Using the unnamed code with rVV10, I went through 11 crystals of space group P3m1 that contain sulfur one at a time to find one with an elastic constant C12 of 42 GPa, within 1 GPa.

For each candidate, the volume per atom from earlier calculations is as follows.

```
candidate    volume per atom (Å³)
Pt2TeSe2S                    22.2
Ga3InS4                      23.5
Al4TeSeS2                    25.4
Mo4Te3Se3S2                  22.4
Re4Te5S3                     22.6
W4Te5S3                      23.2
W4TeS7                       19.5
ZrSnSeS3                     24.3
GeSnSe2S2                    23.6
PtSO                         14.8
TiSnSe2S2                    23.3
```

The choice leans on earlier results for crystals of space group P3m1 that contain sulfur, where a larger volume per atom has mostly meant a lower elastic constant C12.

First candidate: PtSO. Its elastic constant C12 comes out at 75 GPa.

That's too high, so next is a crystal with a larger volume per atom: W4TeS7, at 19.5 Å³. It gives 47 GPa.

Too high. Going to a larger volume per atom, I picked Mo4Te3Se3S2 (22.4 Å³), which gives 42 GPa.

That is the one. Finished after three runs.